I ask which of 11 films that contain carbon has a minimum direct gap of 4.88 eV, within 0.10 eV, and calculate the minimum direct gap for one candidate at a time with PBE in Quantum ESPRESSO 7.5. I list the mean nearest-neighbour distance of each candidate as found in earlier calculations.

| candidate | crystal structure | film | mean nearest-neighbour distance (Å) |
|---|---|---|---|
| Si5PbC6(10-10) | P31m | 9.6 Å | 1.8676 |
| Na4ZrCO6(100) | C2 | 4.7 Å | 1.8309 |
| HfSiC2(11-20) | P3m1 | 6.7 Å | 1.9387 |
| Y3C2I(11-20) | P-3m1 | 7.5 Å | 2.4583 |
| Si2GeC5(010) | Cm | 6.0 Å | 1.6349 |
| SiCO4(110) | C222_1 | 9.0 Å | 1.3889 |
| Si5Ge2C(100) | I-4 | 10.5 Å | 2.1297 |
| LiBC5(010) | Amm2 | 7.6 Å | 1.4983 |
| Li2CN2(100) | I4/mmm | 3.7 Å | 1.5365 |
| K2PdC2(11-20) | P-3m1 | 5.2 Å | 2.0213 |
| GeSn3C2(11-20) | P3m1 | 3.8 Å | 2.1897 |

Earlier results for films that contain carbon show that those with a larger mean nearest-neighbour distance mostly have a smaller minimum direct gap, and I use this to guide the choice. I start with Si5Ge2C(100) and obtain 0.44 eV. The result stays under the target, so the next candidate should have a smaller mean nearest-neighbour distance. For LiBC5(010), with 1.4983 Å, I get 1.60 eV. The value falls short of the target. Next comes SiCO4(110), with a smaller mean nearest-neighbour distance of 1.3889 Å, and it gives 4.83 eV. This crystal meets the target of 4.88 eV, so the search ends here.